Finding the pressure that gives Ga2PN (R3m) a chosen lattice parameter a

The task is to find the pressure at which Ga2PN (R3m) has a lattice parameter a of 3.5374 Å, to within 0.0070 Å. The calculations use PBE in VASP. Only the following settings are available for runs: 0, 3, 6, 9 and 12 GPa.

The first run, at 0 GPa, gives 3.5610 Å.

Because pressure usually shortens the lattice parameters, a result that is too high points toward 3 GPa. Running at 3 GPa, we obtain 3.5243 Å. Between 0 GPa and 3 GPa, which are adjacent settings, the result crosses the target of 3.5374 Å. Neither of them is within the tolerance, however. Of the two, 3 GPa comes closest with 3.5243 Å. Drawing a straight line between the two results, we would expect the target at about 1.9 GPa.